This report covers a search for the biaxial strain in the (0001) plane that gives GeO2 (P3_121) a maximum zone-centre phonon frequency without LO shift of 905 cm⁻¹ within 1 cm⁻¹, based on SG4 calculations in VASP. Only -3, -1.5, 0, +1.5 and +3 % are available as settings for the runs.

Starting at 0 %, the result is 908 cm⁻¹. Since the value is too high and one run does not show the trend, the next run is at −1.5 %. Result: 905 cm⁻¹. The search ends here, since the result is close enough to the target. Total: two runs.